Setting the mean nearest-neighbour distance of MgSiAs2 (I-42d) by thickness of a film with (110) faces

For MgSiAs2 (I-42d), the thickness of a film with (110) faces is sought that brings the mean nearest-neighbour distance to 2.386 Å, within 0.002 Å, using PET-OMAD-S calculations in UPET 0.3.1. Only the settings 4.2, 6.3, 8.4 and 10.5 Å can be computed.

Run one, at 8.4 Å: 2.390 Å. The value lies above the target. With one point the direction is unknown, so a second run follows at 4.2 Å, giving 2.347 Å. Since the target falls between the values at 4.2 Å and 8.4 Å, the run at 6.3 Å, between them, comes next and gives 2.386 Å. This matches the target within the tolerance. The search ends here, after three runs.

The table gives every run from this text, in order of execution.

| thickness (Å) | mean nearest-neighbour distance (Å) |
|---|---|
| 8.4 | 2.390 |
| 4.2 | 2.347 |
| 6.3 | 2.386 |